In this section I look among 11 crystals that contain indium for one whose effective electron mass is 0.260 mₑ, to within 0.010 mₑ. Each candidate was calculated in turn with r2SCAN, using the unnamed plane-wave code. For each candidate I already have the band gap from previous calculations, which the following table lists.

```
candidate    structure  band gap (eV)
GaInTeS2            Cc          2.123
YSc2InN4        I4/mmm          1.030
AlInO3             R32          3.254
AlGaIn2SeS5         P1          1.186
GaInS3             R3c          0.827
Al2GaIn2As5        R3m          0.628
In5BP6              Cm          0.911
In2Pb3O5F2      I4/mmm          2.295
Zn4AlInO7     P6_3/mmc          1.785
KMg2InS4         I-42m          2.940
Al2GaInN4        P-6m2          1.825
```

In earlier results for crystals that contain indium, the band gap and the effective electron mass have mostly risen together, a larger band gap going with a larger effective electron mass. I follow this trend in picking the next candidate.

I began with KMg2InS4, for which the effective electron mass comes out as 0.284 mₑ.

Since the value exceeds the target, the next candidate should have a smaller band gap. I chose In2Pb3O5F2 (2.295 eV) and obtained 0.504 mₑ.

With In2Pb3O5F2 the value went the wrong way, against the expected tendency. Clearly the band gap does not settle the matter alone, and the search goes on. As the value is too high, I went on to GaInS3, whose band gap of 0.827 eV is smaller. The calculation gives 0.098 mₑ.

A straight line through the last two results puts the target at a band gap of about 1.413 eV. Of the remaining candidates, AlGaIn2SeS5 comes nearest, at 1.186 eV, and it gives 0.116 mₑ.

The result is below the target. Moving to a larger band gap, I took GaInTeS2, at 2.123 eV, which gives 0.269 mₑ.

That matches the target of 0.260 mₑ, and the search among the crystals is complete.